Target: a lattice parameter a of 11.0888 Å for Cs2AgBiBr6 (Fm-3m), within 0.0300 Å, reached by adjusting the pressure. Method: r2SCAN, in VASP. Calculations are available only at the following settings: 0, 2, 4 and 6 GPa.

We begin at 0 GPa, which yields 11.3395 Å.

The present result is too high, and pressure usually shortens the lattice parameters. This points to 2 GPa as the next setting. There the value comes out at 11.0920 Å.

The deviation from the target is now within the tolerance. The search therefore ends after two runs.